We ask at which strain along [0001] under uniaxial stress the density of NbB2 (P6/mmm) reaches 6.903 g/cm³, within 0.006 g/cm³, and answer with PBEsol calculations in VASP. We restrict the search to -2, -1, 0, +1 and +2 %, since these are the only settings at which a run is possible.

We start with 0 % and obtain 6.972 g/cm³. The last value is too high, and stretching a crystal usually lowers its density. So we step to +1 %, where the calculation returns 6.937 g/cm³.

A linear estimate from the last two runs points to about +2.0 %. We run at +2 %, the closest setting we have, and get 6.904 g/cm³. With this value inside the tolerance, the search is complete after three runs.